To find an electron affinity of 2.92 eV, within 0.05 eV, among 15 films that contain tellurium, we calculate the electron affinity of single candidates in turn, with HSE06@PBE in GPAW. We did not relax the structures with the same method: that step had already been done with PBEsol. For each candidate, the table lists the band gap from earlier calculations.

| candidate | crystal structure | film | band gap (eV) |
|---|---|---|---|
| Zn2Cd2Te3Se(11-20) | – | 9 Å, Se at the surface | 2.194 |
| Ge2SnPb3Te6(110) | – | 10 Å, Ge at the surface | 0.642 |
| Pb2TeS(11-20) | P3m1 | 8.6 Å | 1.016 |
| MgTe(11-20) | wurtzite | 16.0 Å | 3.392 |
| Na2CdSnTe4(100) | I-42m | 12.3 Å | 1.382 |
| ZnCd2Te2S(11-20) | P3m1 | 8.6 Å | 2.261 |
| GaAgTeSe(010) | Cc | 8.6 Å | 2.084 |
| GeSnTe2(010) | Cm | 6.4 Å | 0.610 |
| MgZn2Te2Se(010) | Imm2 | 6.4 Å | 2.247 |
| Ge4Te2SeS(010) | Cm | 10.0 Å | 0.995 |
| LiSbTe2(11-20) | P-3m1 | 4.3 Å | 1.436 |
| RbAuTe(001) | Pmma | 14.4 Å | 1.458 |
| RbHfAgTe3(010) | P2_1/m | 8.3 Å | 1.921 |
| Ge4SnTe3Se2(010) | Cm | 4.1 Å | 1.031 |
| YAgTe2(100) | P-42_1m | 13.8 Å | 1.611 |

Earlier results for films that contain tellurium show that those with a larger band gap mostly have a smaller electron affinity. We use this to guide the choice. First we calculate Zn2Cd2Te3Se(11-20) and find 3.63 eV. Since we are above the target, we choose a crystal with a larger band gap. MgTe(11-20), at 3.392 eV, gives 2.94 eV. This is the crystal we were looking for, and the search ends here after two runs.